Goal: find, among 13 crystals that contain silicon, a crystal whose minimum direct gap is 6.14 eV give or take 0.20 eV. Method: r2SCAN, code: VASP, one crystal per run. The atomic positions and cell shapes used here were obtained earlier with PBE. Below is the mean atomic mass of each candidate, known before the search starts.

| candidate | structure | mean atomic mass (u) |
|---|---|---|
| SnSiO4 | C222_1 | 35.1 |
| Sr2TiSi2O8 | P4bm | 31.3 |
| PtSiS | P2_13 | 85.1 |
| SiPb2O4 | I4/mmm | 72.4 |
| YNbSi2O8 | I-4m2 | 30.5 |
| Si4Sn | Cm | 46.2 |
| MgSiSb2 | Pna2_1 | 74.0 |
| ZrHf2SiSe8 | Cm | 92.3 |
| Si4GeC5 | I-4m2 | 24.5 |
| TiSiO4 | P2_1/c | 23.3 |
| Si3Ge | Fmm2 | 39.2 |
| SiO2 | Pna2_1 | 20.0 |
| Si3GeSn2N8 | Pm | 36.2 |

A useful guide for crystals that contain silicon: in earlier results, a higher mean atomic mass mostly came with a smaller minimum direct gap. We choose candidates with this in mind.

First up is ZrHf2SiSe8, with a result of 0.92 eV. Since we fell short, we look for a lower mean atomic mass. SiO2, at 20.0 u, gives 6.27 eV. That is close enough to 6.14 eV, and this crystal is the one we were after.